I look for the share of In replaced by Ga at which the Young's modulus of InAs (zinc blende) comes to 54.2 GPa, within 0.9 GPa, using SevenNet-0 in SevenNet 0.13.0. Only the settings 0, 25, 50, 75 and 100 % can be calculated here.

At 75 %, the first result is 59.8 GPa. The value is too high. With only one run the direction is unknown, so I try 25 % next, which gives 52.5 GPa. The target lies between the results at 25 % and 75 %, so I try 50 %, which lies between them. It gives 54.8 GPa. This is within the tolerance, so I stopped after three runs.